## Locating a target density of states near the Fermi level within crystals that contain tungsten

This search determines which of 13 crystals that contain tungsten reaches a density of states near the Fermi level of 0.344 states/eV per atom within 0.020 states/eV per atom. The density of states near the Fermi level is obtained with LDA in FLEUR, for one candidate per run. Prior to these calculations, all structures were relaxed with PBEsol.

Known values of mean atomic mass for all candidates:

```
candidate	structure	mean atomic mass (u)
Ti2VMn4W	R-3m	68.8
TiWN2	P3m1	64.9
TaAlWMo	F-43m	121.9
TiNbWN3	P3m1	61.1
TaW	Cmmm	182.4
TiWC	P3m1	81.2
WC	rock salt	97.9
TiW2CN2	P-6m2	75.9
TaNbW2Mo2	Amm2	138.9
WMo2	I4/mmm	125.2
W2Mo	I4/mmm	154.5
WMoSiC	P3m1	80.0
TiW3N4	P-6m2	81.9
```

Earlier results for crystals that contain tungsten show that those with a higher mean atomic mass mostly have a higher density of states near the Fermi level. This guides the choice of candidates.

Starting with TiWN2, the calculation yields a density of states near the Fermi level of 0.243 states/eV per atom.

The value is too low. TiW3N4, with its higher mean atomic mass of 81.9 u, is calculated next and yields 0.388 states/eV per atom.

Joining the last two results by a straight line gives a mean atomic mass of about 76.7 u for the target. The closest candidate left is TiW2CN2, at 75.9 u, which yields 0.255 states/eV per atom.

Below target. Selecting a higher mean atomic mass: TiWC, mean atomic mass 81.2 u, result 0.375 states/eV per atom.

To lower the result, WMoSiC is chosen, whose mean atomic mass is lower (80.0 u). Its value is 0.345 states/eV per atom.

The result agrees with the target of 0.344 states/eV per atom within the tolerance. This crystal is therefore the one sought, found after five runs.